Finding the biaxial strain in the (100) plane that gives Ag5PdSn2 (Pmm2) a chosen volume per atom

For Ag5PdSn2 (Pmm2), the volume per atom is to reach 19.47 Å³, within 0.03 Å³. The biaxial strain in the (100) plane needed for this is found with PBE calculations in CP2K 2026.2. The calculations cover only the settings 0, +1, +2 and +3 %.

Starting at 0 %, the value is 19.05 Å³. The result so far is too low. Since stretching a crystal usually gives it more volume, the next setting is +2 %. It gives 19.46 Å³. This meets the target of 19.47 Å³ within the tolerance. The search is complete.